Goal: among 12 gallium-doped crystals, find one whose substitution energy is 2.36 eV within 0.10 eV. Calculations use SevenNet-0+D3(BJ) in SevenNet, one crystal at a time.

We already have the distance to the site's neighbours of every candidate from earlier calculations. The table shows them.

| candidate | crystal structure | defect | mean distance to neighbours (Å) |
|---|---|---|---|
| Zn2HgSn3P6 | P-4m2 | Ga-doped, cell of 24 atoms | 2.394 |
| Na7Al3O8 | P-1 | Ga-doped, cell of 36 atoms | 1.872 |
| HfSn3SeS7 | R3m | Ga-doped, cell of 48 atoms | 2.506 |
| SnO2 | Cmmm | Ga-doped, −2.4% biaxial strain in the (110) plane, cell of 24 atoms | 1.997 |
| HfSiC2 | P3m1 | Ga-doped, cell of 32 atoms | 2.050 |
| NaYC2O6 | C2 | Ga-doped, cell of 30 atoms | 1.776 |
| Sn2SeS3 | P3m1 | Ga-doped, +1% biaxial strain in the (0001) plane, cell of 24 atoms | 2.526 |
| WMoTeS3 | P3m1 | Ga-doped, cell of 36 atoms | 2.649 |
| Si2GeN4 | Cc | Ga-doped, cell of 28 atoms | 1.896 |
| Sn3N4 | P31c | Ga-doped, cell of 28 atoms | 1.942 |
| Cu2ZnSnSe4 | I-42m | Ga-doped, cell of 40 atoms | 2.442 |
| ZrSnSe4 | P-3m1 | Ga-doped, cell of 24 atoms | 2.615 |

In gallium-doped crystals, a lower substitution energy mostly goes with a larger distance to the site's neighbours, according to earlier results. This guides the search.

The first candidate is Ga-doped Sn2SeS3. Its substitution energy comes out as 0.28 eV.

The value is below the target. We move to a smaller distance to the site's neighbours and try Ga-doped Si2GeN4 (1.896 Å), which gives 0.64 eV.

This is too low, so we pick a crystal with a smaller distance to the site's neighbours: Ga-doped NaYC2O6, at 1.776 Å. It gives 2.41 eV.

This crystal fits, and the search is done after three runs.